# On the share of Ir replaced by Pt required for a given density of NiIr4 (R-3m)

This problem asks for the share of Ir replaced by Pt that brings the density of NiIr4 (R-3m) to 20.10 g/cm³, within 0.02 g/cm³. Each run is a PBEsol calculation in the unnamed code. A run may be performed at each of the settings 0, 37.5, 50, 87.5 and 100 %, but at no other setting.

At 0 %, the first calculation yields 20.47 g/cm³. The first run, at the extreme setting, gave a value that was too high, which leaves only one direction open. The run at 37.5 % comes next and yields 20.14 g/cm³. The result moved toward the target without reaching it, so 50 %, further on, is tried next. The result is 20.04 g/cm³. Neither 37.5 % nor 50 % gives a result within the tolerance, although the target of 20.10 g/cm³ lies between them and they are neighbours among the available settings. The nearer one is 37.5 %, with 20.14 g/cm³. By linear interpolation, the target would be reached at about 42 %.